Searching crystals that contain germanium for a target band gap

The question is which of 10 crystals that contain germanium has a band gap of 0.7 eV, within 0.1 eV. We calculate the band gap for one candidate at a time, with HSEsol in VASP 6.6.1. The crystal structures had been relaxed with r2SCAN+rVV10 before these calculations.

The table below lists the mean atomic mass of each candidate, which is already known.

| candidate | structure | mean atomic mass (u) |
|---|---|---|
| GeC | P6_3/mmc | 42 |
| GeSnTeSe | P-6m2 | 99 |
| GeSiC2 | R3m | 31 |
| ScGeBiTe4 | R3m | 120 |
| GeSeS | Pm | 61 |
| CdGeO2 | P4/nmm | 54 |
| Ge2TeSe | Pmn2_1 | 88 |
| In2GeTe4 | R3m | 116 |
| ScGe2SbS5 | P3m1 | 52 |
| In3Ge2BiTe8 | Pm | 123 |

Previous results for crystals that contain germanium suggest a rule we can use here: a higher mean atomic mass mostly comes with a smaller band gap. We pick candidates accordingly.

1. We start with In3Ge2BiTe8 and obtain a band gap of 0.0 eV.
2. The value falls short of the target. A candidate with a lower mean atomic mass is Ge2TeSe (88 u), and its result is 0.8 eV.

That meets the target of 0.7 eV, so the search stops with this crystal.